r2SCAN calculations in the unnamed plane-wave code are used to identify, among 10 films with (010) faces, a crystal whose density of states near the Fermi level equals 0.45 states/eV per atom within 0.02 states/eV per atom. One candidate is calculated at a time.

Below, the candidates are given with the mean nearest-neighbour distance known from earlier calculations.

\begin{tabular}{lrrr}
\hline
candidate & crystal structure & film & mean nearest-neighbour distance (Å) \\
\hline
NiPtSi2(010) & Pmc2\_1 & 17.2 Å & 2.3149 \\
W2Si3Ge(010) & Amm2 & 6.9 Å & 2.5201 \\
TaNb2VRu4(010) & – & 12 Å, V at the surface & 2.5686 \\
PtRu2(010) & Immm & 7.6 Å & 2.5996 \\
NiGe(010) & Pnma & 8.6 Å & 2.3066 \\
Ti3CoPd2Ge3(010) & Amm2 & 5.7 Å & 2.5154 \\
NiPt3Si4(010) & P2\_1/m & 8.8 Å & 2.3285 \\
PdPtSiGe(010) & Pmc2\_1 & 6.1 Å & 2.4222 \\
TiW7(010) & Cmmm & 11.2 Å & 2.6966 \\
Fe2CoNi3B6(010) & – & 9 Å, Co at the surface & 1.9217 \\
\hline
\end{tabular}

For films with (010) faces, it is known from earlier results that the density of states near the Fermi level is mostly higher where the mean nearest-neighbour distance is larger. This relation is applied when candidates are chosen.

1. For TiW7(010), chosen as the starting candidate, the density of states near the Fermi level is found to be 0.77 states/eV per atom.
2. The value exceeds the target, so a candidate with a smaller mean nearest-neighbour distance is chosen. For Ti3CoPd2Ge3(010) (2.5154 Å), 0.79 states/eV per atom is obtained.
3. Against the rule of thumb, Ti3CoPd2Ge3(010) gives a value further from the target. The mean nearest-neighbour distance is therefore not the only relevant factor, and further candidates are examined. A smaller mean nearest-neighbour distance is sought next because the value is too high, and NiGe(010), with a mean nearest-neighbour distance of 2.3066 Å, gives 0.48 states/eV per atom.
4. As the result is too high, Fe2CoNi3B6(010) is calculated next, its mean nearest-neighbour distance of 1.9217 Å being smaller. It yields 0.44 states/eV per atom.

This crystal is therefore the one sought, and the search was ended after four runs.